### Reaching a set volume per atom in Sr2MoO4 (I4/mmm) by varying the biaxial strain in the (001) plane

Which biaxial strain in the (001) plane puts the volume per atom of Sr2MoO4 (I4/mmm) at 14.270 Å³, within 0.050 Å³? Calculations with PBEsol in VASP settle it. Runs are only available at -3, -1.5, 0, +1.5 and +3 %.

At 0 % the result is 13.806 Å³.

Stretching a crystal usually gives it more volume. With the current value too low, that points to +3 %, and the run there gives 14.304 Å³. That meets the target of 14.270 Å³ within the tolerance, so no further runs are needed.